Among 14 films that contain arsenic, one is sought whose ionisation energy equals 5.706 eV within 0.040 eV. The candidates are calculated one after the other with HSE06 in the unnamed code. The structures entering these calculations were taken from an earlier relaxation with r2SCAN. Earlier calculations provide the band gap for every candidate, as shown below.

```
candidate           crystal structure    film  band gap (eV)
Al3InBAs5(11-20)                  R3m   5.9 Å            0.6
Ga2AgAsSe2(100)                 I-4m2   8.0 Å            0.4
In2AgAsSe2(100)                 I-4m2  10.7 Å            0.2
Ga3InSb2As2(11-20)               P3m1  10.7 Å            1.2
FeAsSe(001)                    P2_1/c  10.8 Å            1.2
CuSiAsS(11-20)                    R3m   9.4 Å            1.0
AlGa4As5(11-20)                   R3m   8.0 Å            1.7
Al2CuAsSe2(100)                 I-4m2   7.9 Å            0.8
CuGeAsSe(11-20)                   R3m   7.9 Å            0.9
Ga2In3As3P2(11-20)                R3m   4.1 Å            2.3
BaHfAs2(11-20)                   R-3m   8.0 Å            0.8
In2CuAsSe2(100)                 I-4m2   8.4 Å            0.8
GaInAs2(11-20)                    R3m  12.5 Å            1.4
CuPbAsO4(001)                     P-1  15.0 Å            2.9
```

Among films that contain arsenic, a larger band gap has in earlier results mostly gone with a higher ionisation energy, and the search is guided accordingly. Starting with BaHfAs2(11-20), the calculated ionisation energy is 3.636 eV. Since the value is too low, a candidate with a larger band gap is chosen, namely CuPbAsO4(001) (2.9 eV). The calculation gives 7.212 eV. The last two results, joined by a straight line, point to a band gap of about 2.0 eV. The nearest candidate left is Ga2In3As3P2(11-20) (2.3 eV), which gives 5.730 eV. The result matches the target of 5.706 eV within the tolerance, so this crystal is the one looked for, found after three runs.